Finding the pressure that gives Ni5Ge3 (C2/c) the wanted change in volume per atom

To find the pressure that brings the change in volume per atom of Ni5Ge3 (C2/c) to −6.2 %, within a tolerance of 0.4 %, a sequence of PET-OMAD-S calculations was run with UPET. In practice this question can only be addressed at 5, 10, 15 and 20 GPa, since these are the only settings at which runs are possible.

Starting at 15 GPa, one obtains −7.0 %. The first value undershoots, and to learn which way to proceed a run at 20 GPa is added, which gives −8.9 %. Since the last step led away from the target, the calculation is placed on the other side at 5 GPa and returns −2.7 %. The target lies between the results at 5 GPa and 15 GPa, so the next run is made at 10 GPa, in between, and gives −5.0 %. The target of −6.2 % falls between the results for 10 GPa and 15 GPa, two neighbouring settings, and since neither is within the tolerance, the search concluded without a match. The closest result is that of 15 GPa, at −7.0 %, while a straight line between the two points meets the target at about 13.0 GPa.